Among 13 crystals that contain carbon, which one has a transverse speed of sound of 3.31 km/s to within 0.10 km/s? I find out by calculating candidates one by one with PET-OMat-S, in UPET. Earlier calculations give the following values of volume per atom for the candidates.

\begin{tabular}{lr}
\hline
candidate & volume per atom (Å³) \\
\hline
Zr4CN3 (C2/m) & 12.37 \\
Si3GeC2 (C222\_1) & 13.51 \\
Hf3CN2 (C2/m) & 11.97 \\
Hf2Nb2PC2N (I4/mmm) & 13.19 \\
MgZn3C4N8 (C2) & 13.79 \\
Nb2W2CN (P4mm) & 13.01 \\
Ti3Ta5C4 (P3m1) & 13.51 \\
Ta2Mo3CN4 (P3m1) & 10.56 \\
SiC (P6\_3mc) & 10.49 \\
TaW2CN2 (Amm2) & 10.67 \\
SiSnC2 (I-42d) & 13.10 \\
HfTaNbC3 (I4mm) & 11.69 \\
Ti2VCN2 (I4/mmm) & 9.48 \\
\hline
\end{tabular}

I choose candidates with the help of earlier results for crystals that contain carbon: in these, the volume per atom and the transverse speed of sound mostly move in opposite directions, so a larger volume per atom points to a lower transverse speed of sound.

1. HfTaNbC3 comes first and gives 3.93 km/s.
2. That is too high, so I turn to a crystal with a larger volume per atom: Zr4CN3, whose volume per atom is 12.37 Å³. It gives 4.50 km/s.
3. Contrary to the rule of thumb, Zr4CN3 lands further from the target. The volume per atom evidently does not decide everything, and the search goes on. To bring the value down I take Ti3Ta5C4, whose volume per atom of 13.51 Å³ is larger. It yields 1.47 km/s.
4. The linear estimate through the last two points is a volume per atom of 12.82 Å³. The nearest candidate still open is Nb2W2CN, with 13.01 Å³. The result is 3.37 km/s.

So this is the crystal the search was meant to find.